**Searching crystals that contain sulfur for a chosen minimum direct gap**

Which of 14 crystals that contain sulfur has a minimum direct gap of 0.895 eV, within 0.070 eV? We calculate the minimum direct gap of one candidate at a time with WC in Quantum ESPRESSO. The atomic positions and cell shapes are relaxed beforehand with PBEsol. Below, each candidate appears with its known mean atomic mass.

| candidate | structure | mean atomic mass (u) |
|---|---|---|
| In2HgS4 | I-4 | 79.8 |
| Zn4TeS3 | P-4m2 | 60.7 |
| KCSN | Pbcm | 24.3 |
| RbLaS2 | R-3m | 72.1 |
| Na4Mg2SeS3 | Fmm2 | 31.6 |
| ZnS | P6_3/mmc | 48.7 |
| Zn2Cd3TeS4 | I-4m2 | 72.4 |
| BaZrS3 | P3m1 | 64.9 |
| ZnCd2SeS2 | I-4m2 | 72.2 |
| NaNbSO2 | P4/mmm | 36.0 |
| CaLa2S4 | I-42d | 63.7 |
| ZnS | P6_3mc | 48.7 |
| LaScS3 | Pnma | 56.0 |
| Li2InBiS4 | C2/m | 58.2 |

In earlier results for crystals that contain sulfur, candidates whose mean atomic mass is higher mostly have a minimum direct gap that is smaller. This guides which one the search tries. The first candidate is CaLa2S4, and its minimum direct gap comes out at 2.022 eV. Too high. We turn to Zn2Cd3TeS4, whose mean atomic mass is higher at 72.4 u, and obtain 0.486 eV. A linear estimate from the last two results points to a mean atomic mass near 70.1 u. The closest candidate left is RbLaS2, at 72.1 u, which yields 2.700 eV. Since the value lies above the target, we choose ZnCd2SeS2 for its higher mean atomic mass, 72.2 u. Its result is 0.872 eV. That matches the target of 0.895 eV, and the search ends after four runs.